Pressure as a control on the volume per atom of BaNaTiBiO6 (F-43m)

Our target is a volume per atom of 13.2 Å³ for BaNaTiBiO6 (F-43m), within 0.1 Å³. We vary the pressure and calculate each setting with PBE in GPAW 26.7.0. Runs are available at 0, 3, 6 and 12 GPa and at no other setting, so the answer must be one of these.

At 0 GPa, our first run yields 13.7 Å³. So far the result is too high. We know that pressure lowers the volume per atom. This points us to 6 GPa, and the run there gives 13.2 Å³. That value lies close enough to the target, 13.2 Å³, and we stop after two runs.